Adjusting strain along [010] under uniaxial stress to reach a target transverse strain for Hf2TiVO8 (Pmm2)

This search looks for the strain along [010] under uniaxial stress at which the transverse strain of Hf2TiVO8 (Pmm2) equals -0.244 % within 0.050 %. Each run is a PET-OMat-S calculation in UPET. The workflow only runs at a fixed set of settings, so I can choose among -1.6, -0.8, +0.8 and +1.6 % and no other values.

At -1.6 %, the first calculation yields 0.503 %. At this point the result was too high. It is known that a crystal that is stretched in one direction usually shrinks across it, so the next run used +0.8 % and gave -0.216 %. This result is close enough to the target of -0.244 %, and I end the search after two runs.